The question is: what pressure brings the basal-plane lattice thermal conductivity at 300 K of CaZn2P2 (P-3m1) to 13.90 W/(m K), to within 0.40 W/(m K)? The calculations use PET-MAD-S 1.6+D3(BJ) in UPET. For this question, the set of allowed settings is fixed: 0, 5, 10 and 20 GPa.

Run 1 is at 0 GPa and gives 8.10 W/(m K). The result of the first run, made at the edge of the range of settings, was below the target. This leaves settings on one side only. Of these, 10 GPa is run next, with the result 14.11 W/(m K).

This is within the tolerance, so the search ends. Exactly 13.90 W/(m K) would lie at about 9.65 GPa, by interpolation between the runs.